I looked for the biaxial strain in the (11-20) plane at which the mean nearest-neighbour distance of BP (wurtzite) hits 1.989 Å (tolerance 0.001 Å), using GFN1-xTB in tblite 0.8.0. Runs are only available at 0, +0.75, +1.5 and +2.25 %.

At 0 % the result is 1.979 Å. The value is too low, and since stretching a crystal usually moves its atoms apart, the next run uses +0.75 %. It gives 1.984 Å. Drawing a straight line through the last two results gives about +1.50 %. At +1.5 %, the closest setting, the result is 1.989 Å. Close enough to 1.989 Å, so that ends the search after three runs.

The runs described above, in order:

| strain (%) | mean nearest-neighbour distance (Å) |
|---|---|
| 0 | 1.979 |
| 0.75 | 1.984 |
| 1.5 | 1.989 |